The density of Ni3PdSi2Ge2 (Pm) depends on the pressure. We look for the pressure that gives 7.266 g/cm³, within 0.020 g/cm³. For this we run PBE calculations in SIESTA. The runs are limited to 0, 2.5, 5, 7.5 and 10 GPa.

The first run is at 2.5 GPa. It gives 7.396 g/cm³. The result so far is too high. We know that pressure raises the density. So the next run uses 0 GPa. It gives 7.262 g/cm³. This result matches 7.266 g/cm³ within the tolerance. So the search is complete. An interpolation between the runs puts exactly 7.266 g/cm³ at about 0.07 GPa.